Matching a required mean nearest-neighbour distance within a set of crystals that contain boron

Which of 11 crystals that contain boron has a mean nearest-neighbour distance of 2.0634 Å, within 0.0200 Å? This was determined by calculating the mean nearest-neighbour distance of one candidate at a time in SIESTA with LDA. The mean atomic mass is already known for every candidate and is listed below.

| candidate | structure | mean atomic mass (u) |
|---|---|---|
| ScBN2 | P-6m2 | 20.95 |
| InBSbN | Cm | 65.35 |
| InB2N3 | Fmm2 | 29.74 |
| MgAgBO3 | P6_3/mmc | 31.83 |
| InBAsN | Pmm2 | 53.64 |
| B2PN | P-6m2 | 16.65 |
| NiB | CsCl type | 34.75 |
| Al2InB3N6 | P3m1 | 23.77 |
| Al2BAs3 | Imm2 | 48.26 |
| Al2In3BAs6 | Cm | 71.56 |
| NaMgBO3 | C2/c | 17.68 |

For crystals that contain boron, earlier results show that a higher mean atomic mass mostly goes with a larger mean nearest-neighbour distance. This was used to guide the choice.

For MgAgBO3, taken as the first candidate, 1.6865 Å is obtained. This is too low, so a crystal with a higher mean atomic mass is taken next: InBSbN, with a mean atomic mass of 65.35 u. It gives 1.7984 Å. To bring the result up, Al2In3BAs6 was tried, having a higher mean atomic mass of 71.56 u. It gives 2.3346 Å. The search is concluded without a match. Based on the results so far and the selection rule used, the sought crystal should have a mean atomic mass between 65.35 u and 71.56 u, but none of the untried candidates falls in that range. The closest result, 1.7984 Å, was obtained for InBSbN.